**Setting the biaxial strain in the (010) plane to reach a wanted minimum direct gap for ZrSi5N8 (Pm)**

We want the biaxial strain in the (010) plane that brings the minimum direct gap of ZrSi5N8 (Pm) to 1.52 eV, with a tolerance of 0.01 eV. To find it, we run calculations with GFN1-xTB in tblite at several settings. For this exercise, a calculation can be done at -1.5, 0, +1.5 and +3 %, but not in between or beyond these values.

We start at +3 %. The result is 1.43 eV. We began at one end of the range and got a value below the target. The search can only continue in one direction now. Trying 0 % gives 1.60 eV. From the last two results, a straight line suggests about +1.4 %. So we try +1.5 %, the nearest available setting. The result is 1.52 eV. This is within the tolerance, so the search ends here.